Selecting one of the crystals of space group F-43m by its degree of spin polarisation near the Fermi level

This experiment searches 13 crystals of space group F-43m for a degree of spin polarisation near the Fermi level of 69 %, allowing 3 % either way. Each candidate is calculated separately with PBEsol, using VASP 6.6.1. As a guide, the mean atomic mass of each candidate, already known, is listed in the following table.

| candidate | mean atomic mass (u) |
|---|---|
| TaCoW2 | 151.9 |
| LiNdMgHg | 94.0 |
| MnCoRhGe | 72.4 |
| MnNiRhSn | 83.8 |
| AlCoCuRh | 63.1 |
| ScHfFe4 | 74.5 |
| FeCoNi2 | 58.0 |
| VTlAgF6 | 53.0 |
| Mn2PdPt | 102.8 |
| TiCoNiRu | 66.6 |
| CaZrRuPbO6 | 53.6 |
| KNdMgHg | 102.1 |
| NaNdMgHg | 98.0 |

A guide for the search comes from earlier results for crystals of space group F-43m. Within this group, a higher mean atomic mass mostly goes with a lower degree of spin polarisation near the Fermi level.

The first run is for MnNiRhSn and gives 31 %. Since the value is too low, the next crystal should have a lower mean atomic mass. The choice is VTlAgF6, at 53.0 u, and it yields 100 %. Joining the last two results by a straight line gives a mean atomic mass of roughly 66.8 u for the target. The nearest candidate left is TiCoNiRu (66.6 u), and it gives 58 %. A linear estimate from the last two results places the target near a mean atomic mass of 63.0 u. The closest remaining candidate is AlCoCuRh, with 63.1 u, which yields 72 %. This crystal is the one that was looked for, so the search ends here.